Target: a surface energy of 1.082 J/m², tolerance 0.080 J/m², among 10 films with (10-10) faces. The calculations use MACE-MPA-0 in MACE and treat one candidate at a time.

From earlier calculations, the candidates have the following mean nearest-neighbour distances:

| candidate | crystal structure | film | mean nearest-neighbour distance (Å) |
|---|---|---|---|
| MnBi(10-10) | NiAs type | 14.9 Å | 2.8284 |
| Co2NiSi6(10-10) | P-3m1 | 6.6 Å | 2.2809 |
| InSb(10-10) | wurtzite | 16.1 Å | 2.8385 |
| Hf2CO(10-10) | R-3m | 5.6 Å | 2.1105 |
| Pd6SiGe2(10-10) | P-62m | 17.4 Å | 2.5099 |
| TaNb5N6(10-10) | P-62m | 13.3 Å | 2.1766 |
| Ti2NCl(10-10) | P-3m1 | 10.5 Å | 2.1638 |
| Re(10-10) | P6_3/mmc | 9.6 Å | 2.6651 |
| Sn3Te2Se(10-10) | P-3m1 | 3.8 Å | 2.8997 |
| ZrGe(10-10) | NiAs type | 13.2 Å | 2.7326 |

Among films with (10-10) faces, earlier results show that a larger mean nearest-neighbour distance mostly goes with a lower surface energy. This guides the choice.

1. The first calculation treats Pd6SiGe2(10-10) and yields 1.231 J/m².
2. Since the value is too high, we choose Re(10-10), whose mean nearest-neighbour distance is larger at 2.6651 Å. Its result is 2.846 J/m².
3. The result for Re(10-10) breaks the expected trend and moves away from the target, so more than the mean nearest-neighbour distance counts. Since the value is too high, we choose Sn3Te2Se(10-10), whose mean nearest-neighbour distance is larger at 2.8997 Å. Its result is 0.328 J/m².
4. The last two results, joined by a straight line, call for a mean nearest-neighbour distance near 2.8295 Å. Among the candidates left, MnBi(10-10) at 2.8284 Å comes nearest and gives 0.725 J/m².
5. By a straight line through the last two results, the target lies near a mean nearest-neighbour distance of 2.7643 Å. Closest among those left is ZrGe(10-10) with 2.7326 Å, and it gives 1.126 J/m².

This crystal meets the target of 1.082 J/m². The search ends after five runs.